Which of 10 crystals of space group P-3m1 has a maximum zone-centre phonon frequency without LO shift of 188 cm⁻¹, within 20 cm⁻¹? I calculate the maximum zone-centre phonon frequency without LO shift with PBE in GPAW, one candidate at a time. The table below lists the bulk modulus of each candidate, taken from earlier calculations.

```
candidate   bulk modulus (GPa)
CuAuSn2                   76.0
CsInI2                    10.8
Si2Ge                     79.2
SiSn                      50.0
Ge2PbTe3                  44.7
Rb3I2Br                   10.1
Ta2VC3                   310.4
Pb3SeS2                   50.9
Ag3I2Br                   35.9
GeSn2Te2Se                46.2
```

Among crystals of space group P-3m1, earlier results show that a higher bulk modulus mostly comes with a higher maximum zone-centre phonon frequency without LO shift. So I use the bulk modulus to decide which candidate to try.

I start with Si2Ge. The calculation gives 481 cm⁻¹. Too high. The next candidate should have a lower bulk modulus, so I pick Rb3I2Br (10.1 GPa), which gives 93 cm⁻¹. The last two results, joined by a straight line, point to a bulk modulus of about 27.0 GPa. I pick Ag3I2Br, the nearest remaining candidate with 35.9 GPa, which gives 107 cm⁻¹. This is too low, so I take a crystal with a higher bulk modulus next: CuAuSn2, whose bulk modulus is 76.0 GPa. It gives 197 cm⁻¹. This is the crystal I was looking for, so the search ends after four runs.